Below, 12 sheets that contain oxygen are examined one at a time until one has an electron affinity within 0.200 eV of 2.166 eV. Each electron affinity is calculated with vdW-DF-C09 in SIESTA 5.4.2. The table below lists the band gap of each candidate, taken from earlier calculations.

```
candidate          form  band gap (eV)
BrO3       single layer           0.81
MgPb3O4        2 layers           2.42
MoO3           2 layers           1.45
SnO        single layer           3.00
Na2SnH6O6  single layer           3.99
YIO        single layer           3.48
PtO2           4 layers           1.32
IO3        single layer           1.27
MoSnO5     single layer           2.25
ZnMoO4         2 layers           2.61
PbO        single layer           2.63
CrClO      single layer           0.61
```

The choice is guided by what earlier results show for sheets that contain oxygen: where the band gap is larger, the electron affinity is mostly smaller.

Starting with MoO3, we obtain 6.897 eV.

Since the result exceeds the target, the next choice is YIO, whose band gap of 3.48 eV is larger. It yields 2.829 eV.

Drawing a straight line through the last two results, we expect the target near a band gap of 3.81 eV. Na2SnH6O6, with 3.99 eV, is the nearest remaining candidate and gives 2.098 eV.

The search therefore ends with this crystal.